Goal: find the biaxial strain in the (11-20) plane at which the density of SiC (P6_3mc) equals 3.18 g/cm³ to within 0.01 g/cm³. Method: PBEsol calculations in SIESTA. The available settings are 0, +1, +2 and +3 %. Values between them cannot be run.

Run 1 is at +2 % and gives 3.07 g/cm³.

The next run uses 0 % and gives 3.18 g/cm³. This choice follows from two facts: the value so far is too low, and stretching a crystal usually lowers its density.

This lies within the tolerance around the target, and the search is complete after two runs.